For ZrHfN2 (Pmmn), we look for the biaxial strain in the (001) plane that brings the in-plane stress to −4.877 GPa, allowing a tolerance of 0.900 GPa. Each run is a SevenNet-0 calculation in SevenNet 0.13.0. For this question, results are available only for -2, -1, +1 and +2 %.

Our starting point is −2 %. There the result is −9.280 GPa.

We know that more stretching needs more tensile stress. With the current value too low, this points to −1 % as the next setting, and the run there gives −4.492 GPa.

That lies close enough to the target of −4.877 GPa, and the search is complete after two runs.